## The refractive index across crystals of three elements: looking for a given value

Which of 15 crystals of three elements has a refractive index of 3.025, within 0.070? To find out, I calculated the refractive index for one candidate at a time. I used PBEsol in Quantum ESPRESSO 7.5. The structures used here come from an earlier relaxation with PBE. We begin with known values. The following table gives the band gap of each candidate from earlier calculations.

| candidate | structure | band gap (eV) |
|---|---|---|
| SrSnO3 | cubic perovskite | 0.87 |
| HfSnO4 | P-4m2 | 1.69 |
| Rb2GeF6 | Fm-3m | 5.90 |
| LaYO3 | P3m1 | 3.96 |
| KNbO3 | R3m | 2.42 |
| CaCN2 | R-3m | 3.44 |
| KIO3 | R3m | 2.51 |
| BaTiO3 | P4mm | 1.77 |
| H4NF | P6_3mc | 6.08 |
| TiSiC2 | P3m1 | 1.07 |
| BaTiO3 | Amm2 | 2.34 |
| TaAlO4 | I-4m2 | 2.31 |
| ZnBeO2 | P3m1 | 2.08 |
| HfSiO4 | F-43m | 4.85 |
| KTlCl2 | P4/mmm | 2.75 |

Among crystals of three elements, a larger band gap mostly goes with a lower refractive index. This is known from earlier results. It helps us choose the next candidate.

The first crystal to be calculated is TiSiC2. It gives 3.588. This result is too high. So the next candidate should have a larger band gap. I chose KTlCl2, with a band gap of 2.75 eV. It gives 1.819. The last two results define a straight line. On this line, the target lies at a band gap of about 1.60 eV. The next candidate is HfSnO4, with 1.69 eV. It gives 2.305. After three runs, no matching crystal was found. The search rule and the earlier results set the expected band gap between 1.07 eV and 1.69 eV. However, no untried candidate has a band gap in this interval. The nearest result belongs to TiSiC2, with a value of 3.588.